# Finding the share of Se replaced by S that gives BeSe (zinc blende) a chosen density

Which share of Se replaced by S gives BeSe (zinc blende) a density of 2.424 g/cm³? A deviation of up to 0.100 g/cm³ is accepted. The density is calculated with PBEsol in Quantum ESPRESSO. Runs are possible only at 0, 25, 50, 75 and 100 %.

Start at 75 %. This gives 2.963 g/cm³. The result lies above the target. Which way to move is not yet clear, so a second run follows at 50 %. It gives 3.464 g/cm³. The step went the wrong way. A run at 100 %, on the opposite side, gives 2.411 g/cm³. The target is 2.424 g/cm³, and this result lies within the tolerance. We stop here. The exact value 2.424 g/cm³ would fall at roughly 99.4 %, by interpolation between runs.